Determining the strain along [0001] under uniaxial stress needed for a given volume per atom of ZnCdSiGeO6 (R3)

The task is to find the strain along [0001] under uniaxial stress at which ZnCdSiGeO6 (R3) has a volume per atom of 11.017 Å³, allowing a deviation of 0.020 Å³. To do so, we perform calculations with PET-OMat-S in UPET. The calculations can be carried out only at the following settings: 0, +1, +2 and +3 %.

Our starting point is 0 %, which gives 10.691 Å³.

The value so far is too low. We know that stretching a crystal usually gives it more volume, so the next setting to try is +1 %. It gives 10.789 Å³.

Assuming a straight line through the two most recent points, we expect the target at about +3.3 %. The run at +3 %, the nearest available setting, gives 11.020 Å³.

Since this value is close enough to the target of 11.017 Å³, the search is complete. It took three runs.